**Finding the biaxial strain in the (0001) plane that gives Mg2Zn3O5 (R3m) a target mean nearest-neighbour distance**

At which biaxial strain in the (0001) plane does the mean nearest-neighbour distance of Mg2Zn3O5 (R3m) come to 1.959 Å, within 0.001 Å? To answer this, rigid-ion Morse calculations are run in LAMMPS at several settings. No run can be made at settings other than -2.4, -1.6, -0.8 and 0 %.

The starting point is 0 %, and the result there is 1.968 Å. Because stretching a crystal usually moves its atoms apart, and the value so far is too high, the workflow moves to -1.6 %. This run gives 1.958 Å. That is close enough to the target of 1.959 Å, and the search stops after two runs.